The question addressed here is at which biaxial strain in the (111) plane the mean nearest-neighbour distance of BaTaO3 (cubic perovskite) reaches 2.209 Å, within 0.002 Å. It is answered by PBE calculations in CP2K 2026.2. Within the present scheme, calculations are possible exclusively at -1.5, 0, +1.5 and +3 %.

At 0 %, the first calculation yields 2.228 Å. The current value is too high. It is known that stretching a crystal usually moves its atoms apart. The search therefore moves to −1.5 %, which yields 2.210 Å. The target, 2.209 Å, is thus reached within the tolerance after two runs.